**Search among crystals that contain arsenic for a given Debye temperature**

Target: a Debye temperature of 276.5 K, within 6.0 K. Candidates: 11 crystals that contain arsenic. Method: PET-OMat-S in UPET, one candidate at a time.

The table lists the volume per atom of each candidate from earlier calculations.

| candidate | volume per atom (Å³) |
|---|---|
| AlGa2Sb2As (Imm2) | 27.8 |
| ScZnAsSe (R3m) | 26.4 |
| In8Sb3As5 (Pmm2) | 32.2 |
| CaLiAlAs2 (Pmmm) | 26.9 |
| Ga2InSbAs2 (P3m1) | 27.9 |
| AlInAs2 (Pmn2_1) | 26.3 |
| Al2SbAs (C222) | 26.7 |
| Al3AsPN (P3m1) | 18.0 |
| Cs3SbAsCl9 (P3m1) | 34.5 |
| Ga6As4PN (Pmm2) | 20.9 |
| GdYAs2 (R-3m) | 25.2 |

In earlier results for crystals that contain arsenic, the volume per atom and the Debye temperature mostly move in opposite directions. A larger volume per atom points to a lower Debye temperature. This guides the search.

First we calculate Ga2InSbAs2. The Debye temperature is 240.4 K. Too low. We pick a candidate with a smaller volume per atom, AlInAs2 (26.3 Å³). The result is 290.2 K. By a straight line through the last two points, the target lies at a volume per atom near 26.7 Å³. We pick Al2SbAs, with 26.7 Å³. It gives 325.6 K. Against the rule of thumb, Al2SbAs moved away from the target. Other factors than volume per atom matter too. We go on. Since the value is too high, a crystal with a larger volume per atom is chosen next. This is AlGa2Sb2As, with 27.8 Å³, and it gives 277.7 K. This is the one that was looked for. The search stops after four runs.